We determine, with HSEsol in VASP, the thickness of a film with (110) faces at which CdS (zinc blende) attains an electron affinity of 4.47 eV to within 0.04 eV. The calculations use structures previously relaxed with PBE. Calculations are available only at 4.1, 8.3, 12.4 and 16.5 Å.

The run at 4.1 Å returns 3.65 eV.
An end setting was tried first, and its result fell below the target. Settings on one side are left, so 8.3 Å is run next, yielding 4.15 eV.
The last step did not go far enough. The next run, at 12.4 Å, gives 4.34 eV.
Continuing beyond the last setting to 16.5 Å gives 4.45 eV.
This satisfies the tolerance, and the search is complete after four runs.

The complete sequence of runs is given in the following table.

```
thickness (Å),electron affinity (eV)
4.1,3.65
8.3,4.15
12.4,4.34
16.5,4.45
```